# Formation energy across crystals that contain silicon: finding a suitable candidate

This search covers 12 crystals that contain silicon. The goal is a formation energy of −0.26 eV/atom within 0.03 eV/atom, and candidates are calculated one after another using PBEsol in CP2K.

For each candidate we already have the volume per atom from previous calculations, as listed here:

| candidate | structure | volume per atom (Å³) |
|---|---|---|
| CoPdSi2 | Pmc2_1 | 13.0 |
| Co5Si3Ge2 | P2/m | 11.3 |
| IrSi | P2_13 | 13.3 |
| NbSiSnC | P3m1 | 18.5 |
| ZnSiAs2 | I-42d | 21.8 |
| PtMoSi | half-Heusler | 17.0 |
| HfSi2C3 | P3m1 | 12.1 |
| Si3Ge5SnPb | P1 | 25.2 |
| Si3GeO8 | C2 | 14.3 |
| HfW2Si3Ge3 | I4mm | 15.1 |
| Ni6PtIrSi8 | Pm | 12.6 |
| NiPtSi2 | Pmc2_1 | 13.4 |

Earlier results for crystals that contain silicon show that those with a larger volume per atom mostly have a higher formation energy. We use this to guide the choice of the next candidate. First up is CoPdSi2, with a calculated formation energy of −0.58 eV/atom. To bring the value up toward the target, we try a larger volume per atom. Si3GeO8, at 14.3 Å³, gives −2.46 eV/atom. Si3GeO8 did not follow the rule of thumb and moved the result away from the target. We continue, keeping in mind that volume per atom is not the whole story. Since the value is too low, the next choice is ZnSiAs2, whose volume per atom of 21.8 Å³ is larger. It yields −0.14 eV/atom. Since the value is too high, the next choice is NbSiSnC, whose volume per atom of 18.5 Å³ is smaller. It yields 0.86 eV/atom. NbSiSnC went the wrong way, contrary to the rule of thumb. Clearly the volume per atom does not decide everything here, and we carry on. To bring the value down toward the target, we try a smaller volume per atom. HfW2Si3Ge3, at 15.1 Å³, gives −0.24 eV/atom. This is close enough to the target, and the search among the candidates ends here after five runs.